I am searching 13 films that contain germanium for an electron affinity of 4.417 eV, within 0.060 eV, calculating one candidate at a time with PBEsol in GPAW 26.7.0.

I collected the mean nearest-neighbour distance of the candidates from earlier calculations:

| candidate | crystal structure | film | mean nearest-neighbour distance (Å) |
|---|---|---|---|
| Si3GeC2(100) | C2 | 14.9 Å | 1.97 |
| MgGeP2(110) | I-42d | 4.1 Å | 2.29 |
| GePbSeS(010) | Pmn2_1 | 11.5 Å | 2.61 |
| Zn2GeSn2O8(100) | C2/m | 5.2 Å | 1.93 |
| Ge2SnO6(001) | C2/c | 5.3 Å | 1.80 |
| Ge15Sb2N18(0001) | – | 8 Å, Sb at the surface | 1.92 |
| Ge2SnTe2Se(010) | Cm | 6.3 Å | 2.68 |
| Ge2SnSe3(11-20) | P3m1 | 8.0 Å | 2.61 |
| Si6GeC(010) | Cm | 3.7 Å | 2.06 |
| HfGeTe4(110) | Cmc2_1 | 7.7 Å | 2.71 |
| GeSnO4(001) | P-42_1m | 12.2 Å | 1.94 |
| Ge15As2N18(0001) | – | 8 Å, As at the surface | 1.85 |
| CdGeN2(11-20) | P3m1 | 8.2 Å | 1.92 |

I go by a trend among films that contain germanium: a larger mean nearest-neighbour distance usually comes with a smaller electron affinity.

The first candidate is GePbSeS(010), and its electron affinity comes out as 3.020 eV. To bring the value up I chose Ge15Sb2N18(0001), whose mean nearest-neighbour distance of 1.92 Å is smaller. Its result is 4.440 eV. Close enough to 4.417 eV. This is the one.